This search looks for the biaxial strain in the (001) plane at which the volume per atom of Si11Sn (C222) equals 16.75 Å³ within 0.04 Å³. Each run is a GFN1-xTB calculation in tblite. The available settings are -1.6, -0.8, 0, +0.8 and +1.6 %. I cannot run the calculation at any other value.

The first run, at 0 %, gives 17.18 Å³. At this point the result was too high. It is known that stretching a crystal usually gives it more volume, so the next run used -1.6 % and gave 16.76 Å³. This result is close enough to the target of 16.75 Å³, and I end the search after two runs.